How to find the strain along the line at right angles to a shortest lattice vector under uniaxial stress that gives WMoS4 (single layer) a wanted maximum zone-centre phonon frequency without LO shift

Our question is simple to state: what strain along the line at right angles to a shortest lattice vector under uniaxial stress brings the maximum zone-centre phonon frequency without LO shift of WMoS4 (single layer) to 442.12 cm⁻¹, to within 0.70 cm⁻¹? Calculations with PET-OMat-S in UPET will tell us. Runs are available at 0, +1.5, +3 and +6 % and at no other settings.

The first run, at +1.5 %, gives 444.93 cm⁻¹. That is too high. With one run we cannot yet tell which way to go, so we try 0 % next and get 447.93 cm⁻¹. The straight line through our last two points crosses the target near +2.9 %. Running at +3 %, the closest setting, gives 441.70 cm⁻¹. We are now close enough to the target of 442.12 cm⁻¹, and the search is complete after three runs.

For reference, here are all the runs from this section, in the order they were carried out.

| strain (%) | max. phonon at Γ, no LO shift (cm⁻¹) |
|---|---|
| 1.5 | 444.93 |
| 0 | 447.93 |
| 3 | 441.70 |